Target: a volume per atom of 12.58 Å³ for Nb3Co8 (C2/m), within 0.01 Å³. The setting varied is share of Co replaced by Ni, and each run is carried out with PBE in the unnamed code. The workflow supports runs at the following settings only: 0, 37.5, 62.5, 87.5 and 100 %.

A first calculation at 100 % returns 12.63 Å³. The first run used a setting at the end of the available range, and its result was too high. Only settings on one side therefore remain, and the next to try is 62.5 %, which gives 12.52 Å³. Drawing a straight line through the two most recent points suggests about 83 %. The closest setting that can be used is 87.5 %, yielding 12.58 Å³. With this value inside the tolerance, the workflow finishes.

The following table records each of the runs in turn, from first to last.

| share replaced (%) | volume per atom (Å³) |
|---|---|
| 100 | 12.63 |
| 62.5 | 12.52 |
| 87.5 | 12.58 |